The aim here is a density of states near the Fermi level of 0.498 states/eV per atom for HfRu (CsCl type), accurate to 0.004 states/eV per atom, and the setting to vary is the thickness of a film with (110) faces. All runs use r2SCAN in GPAW 26.7.0. The geometry of each crystal comes from an earlier relaxation with PBEsol. We should keep in mind that runs can only be made at the following settings: 6.8, 9.1, 11.3 and 13.6 Å.

We begin at 9.1 Å and obtain 0.557 states/eV per atom. We are too high, but one run does not show which direction lowers the value. A second run at 13.6 Å gives 0.496 states/eV per atom. With this the target of 0.498 states/eV per atom is reached within the tolerance, and the search ends after two runs.